## Screening of crystals of space group Cm that contain arsenic for a specified lattice parameter b

The question is which of 14 crystals of space group Cm that contain arsenic has a lattice parameter b of 4.134 Å, within 0.010 Å. The lattice parameter b is calculated with PBE+D3 in SIESTA 5.4.2, one candidate at a time.

The following table lists the candidates with their previously known mean atomic masses.

| candidate | mean atomic mass (u) |
|---|---|
| In5SbAs4 | 99.55 |
| Ga4SbAsP2 | 67.19 |
| GaIn2As3 | 87.35 |
| AlGaIn2As4 | 78.25 |
| Al2GaSb2As5 | 74.18 |
| Al5SbAs4 | 55.64 |
| Ga5InSb3As3 | 87.79 |
| Al2GaIn2As5 | 72.79 |
| Ga5SbAs4 | 77.01 |
| Al2GaInSbAs5 | 73.49 |
| In4SbAsP2 | 89.74 |
| Al4SbAsP2 | 45.82 |
| AlGaInAs3 | 72.72 |
| AlGa5As6 | 68.76 |

For crystals of space group Cm that contain arsenic, earlier calculations indicate that the lattice parameter b is mostly larger where the mean atomic mass is higher. The search made use of this.

Starting with AlGa5As6, the calculation gives a lattice parameter b of 4.055 Å. As the value is below the target, AlGaIn2As4 is chosen next for its higher mean atomic mass of 78.25 u, and it gives 4.203 Å. The straight line connecting the two most recent results reaches the target at a mean atomic mass of about 73.83 u, so Al2GaInSbAs5, with 73.49 u, is calculated next. It gives 4.153 Å. A linear estimate from the two latest results places the target near a mean atomic mass of 71.68 u. The nearest remaining crystal is AlGaInAs3 (72.72 u), which yields 4.142 Å. This crystal is therefore the one that was sought, and the search ended there.